Which strain along [111] under uniaxial stress brings TiN (rock salt) to the target Fermi velocity?

At which strain along [111] under uniaxial stress does the Fermi velocity of TiN (rock salt) come to 6.822 ×10⁵ m/s, within 0.005 ×10⁵ m/s? We answer this with optB88-vdW calculations in Quantum ESPRESSO 7.5. We took structures that had already been relaxed with PBE. The workflow supports runs at 0, +0.5, +1 and +1.5 % and at no other settings.

To begin with, we calculate at +1.5 % and get 6.793 ×10⁵ m/s. A first run at the outermost setting gave a value that was too low. The only way to go from there is toward the other end, so we tried +0.5 % next and got 6.857 ×10⁵ m/s.

A linear estimate based on the last two runs gives about +1.05 %. The closest available choice is +1 %, which yields 6.825 ×10⁵ m/s. That falls within the tolerance, which finishes the search after three runs.